For BaSr2P2O8 (R-3m), I searched for the biaxial strain in the (0001) plane that gives a volume per atom of 13.9 Å³ within 0.1 Å³, using calculations with PBE in Quantum ESPRESSO 7.5. I could only run the calculations at 0, +1.5, +3 and +4.5 %.

My first run, at +4.5 %, gave 14.7 Å³.

Because stretching a crystal usually gives it more volume, and my value was too high, I tried +3 % next and obtained 14.4 Å³.

The straight line through the two most recent points meets the target at about +0.5 %, so I chose 0 % as the nearest possible setting. This gave 13.8 Å³.

Since this lies within the tolerance, I took it as the final result and stopped.